**Progress report: strain along [110] under uniaxial stress and the band gap of ZrHf2TiO8 (P-42m)**

My target is a band gap of 3.31 eV for ZrHf2TiO8 (P-42m), with a tolerance of 0.01 eV. I vary the strain along [110] under uniaxial stress and calculate each setting with PBEsol in Quantum ESPRESSO 7.5. For this question I am limited to the settings -3, -2, -1 and 0 %, and I cannot place runs between them.

I started at 0 %, which gives 3.42 eV. Since the first value, taken at one end of the available settings, was too high, the remaining candidates all lie on a single side. Next comes -2 %, and it gives 3.35 eV. On a linear estimate through the last two runs, the target lies at about -3.1 %. I used -3 %, the nearest available, and obtained 3.31 eV. That is close enough to the target of 3.31 eV, and the search ends here.